### Search of crystals that contain lanthanum for a set value of density of states near the Fermi level

Among 10 crystals that contain lanthanum, one with a density of states near the Fermi level of 0.689 states/eV per atom is wanted, to within 0.020 states/eV per atom. The density of states near the Fermi level is obtained for each candidate in turn with LDA, using VASP.

The following table lists the volume per atom of the candidates, drawn from calculations carried out earlier.

<table>
<tr><th>candidate</th><th>structure</th><th>volume per atom (Å³)</th></tr>
<tr><td>LaHfPt2</td><td>Amm2</td><td>20.600</td></tr>
<tr><td>LaHfN2</td><td>R-3m</td><td>13.655</td></tr>
<tr><td>LaMgSi</td><td>I4_1md</td><td>24.117</td></tr>
<tr><td>La2Al3In</td><td>Pmm2</td><td>23.749</td></tr>
<tr><td>LaFeAsO</td><td>P4/nmm</td><td>16.302</td></tr>
<tr><td>La2CoAuSb4</td><td>P-4m2</td><td>24.007</td></tr>
<tr><td>LaH2</td><td>fluorite</td><td>14.316</td></tr>
<tr><td>LaCd2Ru2B</td><td>P4/mmm</td><td>17.573</td></tr>
<tr><td>La2InRuO6</td><td>Fm-3m</td><td>12.672</td></tr>
<tr><td>La2AlRuS6</td><td>P4/mmm</td><td>19.242</td></tr>
</table>

Earlier results for crystals that contain lanthanum show that those with a larger volume per atom mostly have a higher density of states near the Fermi level. This trend, which holds for crystals that contain lanthanum, guides the choice of candidates. The search starts with LaH2, which gives 0.315 states/eV per atom. That falls short, so the next candidate is La2Al3In, with a larger volume per atom of 23.749 Å³. The calculation gives 0.537 states/eV per atom. The value is too low. A crystal with a larger volume per atom is taken next, LaMgSi (24.117 Å³), and gives 0.832 states/eV per atom. Too high, so the search moves to a smaller volume per atom. La2CoAuSb4, at 24.007 Å³, yields 0.716 states/eV per atom. The search was closed after four runs without a match. On the results so far and the rule guiding the search, the crystal sought should have a volume per atom between 23.749 Å³ and 24.007 Å³, yet none of the untried candidates falls within that interval. The closest value found was that of La2CoAuSb4, at 0.716 states/eV per atom.